The question is which strain along [001] under uniaxial stress brings the mean nearest-neighbour distance of Na2SrGeS4 (I-42m) to 2.4431 Å within 0.0006 Å. It is answered by runs with PBEsol in GPAW. The available settings are limited to -3, -1.5, 0, +1.5 and +3 %.

The search begins at -3 %, which gives 2.4405 Å. So far the value is too low. It is known that stretching a crystal usually moves its atoms apart. This points to 0 % as the next setting. The result is 2.4457 Å. A straight line through the last two runs reaches the target near -1.5 %. The nearest available setting is -1.5 %, which gives 2.4429 Å. This matches the target of 2.4431 Å within the tolerance. The search stops here.